Controlling the volume per atom of Al (fcc) with the pressure

The question is at which pressure the volume per atom of Al (fcc) reaches 14.27 Å³, within 0.08 Å³. I answered it with PBEsol calculations in SIESTA. Only 0, 4, 8, 12 and 16 GPa are available as settings for the runs.

Starting at 8 GPa, the result is 14.95 Å³. So far the value is too high. The next setting follows from the fact that pressure lowers the volume per atom, which points to 16 GPa. Its result is 14.14 Å³. Since the results at 8 GPa and 16 GPa bracket the target, I ran 12 GPa next, which lies between them. It gives 14.52 Å³. No available setting hits 14.27 Å³ within the tolerance. The target falls between 12 GPa and 16 GPa, and of these 16 GPa comes closest with 14.14 Å³. Linear interpolation between them puts the target at roughly 14.6 GPa.